The search concerns 8 crystals that contain iron. The aim is to find one with a degree of spin polarisation near the Fermi level of 99 % ± 1 %, calculating the candidates one at a time with PW91 in GPAW 26.7.0.

Earlier calculations provide the following mean nearest-neighbour distance for the candidates.

```
candidate	structure	mean nearest-neighbour distance (Å)
FeCo	CsCl type	2.467
Fe3Sn	Fm-3m	2.605
Fe3Sn	Cu3Au type	2.695
FeNi3	Cu3Au type	2.505
FeO	rock salt	2.157
FeNiPdPt	Pmmm	2.662
FeNiAuPt	Pmmm	2.682
Fe3Ge	Cu3Au type	2.578
```

Earlier results for crystals that contain iron show that those with a larger mean nearest-neighbour distance mostly have a lower degree of spin polarisation near the Fermi level. This guides the choice.

For the first candidate, Fe3Ge, the calculated degree of spin polarisation near the Fermi level is 54 %. A value below the target calls for a smaller mean nearest-neighbour distance. The choice is FeO, whose mean nearest-neighbour distance is 2.157 Å, and its result is 99 %. This crystal is the one sought, and the search ends.